## Selecting one of the crystals of the CsCl type by its net spin moment per atom

The aim is to find, among 9 crystals of the CsCl type, one with a net spin moment per atom of 1.686 μB ± 0.100 μB. Candidates are calculated one by one with LDA in PySCF 2.15.1. Relaxation of the structures was done earlier with PBEsol, not with the method used here. The following table gives the density of states near the Fermi level of every candidate. The values come from earlier calculations.

\begin{tabular}{lr}
\hline
candidate & DOS within 0.2 eV of the Fermi level (states/eV per atom) \\
\hline
CoW & 1.790 \\
FeCo & 0.759 \\
CoCu & 0.841 \\
GdAg & 1.028 \\
FeRh & 0.950 \\
FeNi & 1.582 \\
GdCd & 0.632 \\
AlFe & 1.064 \\
FePd & 1.498 \\
\hline
\end{tabular}

The choice is guided by earlier results for crystals of the CsCl type. In these, the net spin moment per atom is mostly smaller where the density of states near the Fermi level is higher.

A first calculation on GdAg gives 3.816 μB. To bring the value down, a crystal with a higher density of states near the Fermi level is chosen. This is CoW (1.790 states/eV per atom), which gives 0.671 μB. From a straight line through the last two points, the target lies near a density of states near the Fermi level of 1.544 states/eV per atom. We take FeNi, at 1.582 states/eV per atom, and get 1.744 μB. This crystal matches the target. No further candidates are needed.